### Crystals that contain titanium: screening for a target bulk modulus

This entry records a search among 12 crystals that contain titanium for one with a bulk modulus of 113 GPa, to within 7 GPa. Candidates are calculated one after another using PET-OMat-S in UPET. The candidates and their formation energy, as obtained in earlier calculations, are as follows.

| candidate | formation energy (eV/atom) |
|---|---|
| TiTa4NbC4 (C2/m) | -0.70 |
| TiAl2CoNi2 (Amm2) | -0.46 |
| ZrTi2TaSi6Ge2 (C2) | -0.47 |
| TiCrCN (R3m) | -0.75 |
| ZrTiCrC (P-6m2) | -0.17 |
| Zr2Ti2VN5 (R3m) | -1.59 |
| TiMnZnPb (Pmm2) | 0.16 |
| TiMoHN (R3m) | -0.74 |
| HfTiNb2Ge8 (C222) | -0.39 |
| Ti3TaSi3Ge (Pm) | -0.63 |
| TiZn (CsCl type) | -0.20 |
| MgTiTlAg (F-43m) | 0.06 |

Among crystals that contain titanium, a higher formation energy has in earlier results mostly gone with a lower bulk modulus, and the selection is made accordingly.

Starting with TiAl2CoNi2, the result was 157 GPa. The result exceeds the target. The next candidate is therefore ZrTiCrC, whose formation energy is higher at -0.17 eV/atom. Its result was 119 GPa. The result matches the target of 113 GPa, so this is the crystal that was looked for. The search took two runs.